Finding the biaxial strain in the (001) plane that gives HfTi3O8 (Immm) a chosen density

Here we search for one setting. What biaxial strain in the (001) plane brings the density of HfTi3O8 (Immm) to 5.469 g/cm³? We accept any result within 0.020 g/cm³. The runs use VASP 6.6.1 with PBE. The answer must come from the settings we can actually run. Those are 0, +1.2, +2.4 and +3.6 %, and only those.

Our starting point is 0 %. There the value is 5.569 g/cm³. Physics tells us that stretching a crystal usually lowers its density. The value is too high, so we step to +1.2 %. The result is 5.459 g/cm³. That is within the tolerance, so the search ends.